### Searching crystals of space group Cmmm for a target density of states near the Fermi level

Which of 13 crystals of space group Cmmm has a density of states near the Fermi level of 1.459 states/eV per atom, within 0.040 states/eV per atom? We calculate the density of states near the Fermi level for one candidate at a time, with LDA in SIESTA. All structures are first relaxed with PBEsol. Only then do we compute the values.

The mean atomic mass of every candidate is already known. The table lists it.

```
candidate  mean atomic mass (u)
HfVO4                     48.90
VWSe4                     91.78
TiNbO4                    34.13
TiNbGe2                   71.51
TiVO4                     27.13
TaNbMo2                  116.44
Li3BiSe4                  68.21
Fe3Ni2Pt                  80.00
Co5Ir                     81.15
HfTa3                    180.33
NbCrS4                    45.52
MnCo2Ni5                  58.28
Co3Ir                     92.25
```

Earlier results for crystals of space group Cmmm show that those with a higher mean atomic mass mostly have a higher density of states near the Fermi level. We use this to guide the choice. First we calculate Fe3Ni2Pt. We get 0.656 states/eV per atom. Below the target. Next comes TaNbMo2, with a higher mean atomic mass of 116.44 u. It gives 0.634 states/eV per atom. The rule of thumb fails for TaNbMo2. Its value moves the wrong way. The mean atomic mass explains only part of the trend. The search continues. We need a higher value, so we move to a higher mean atomic mass. HfTa3 has 180.33 u and gives 1.468 states/eV per atom. This crystal meets the target. No further calculation is needed.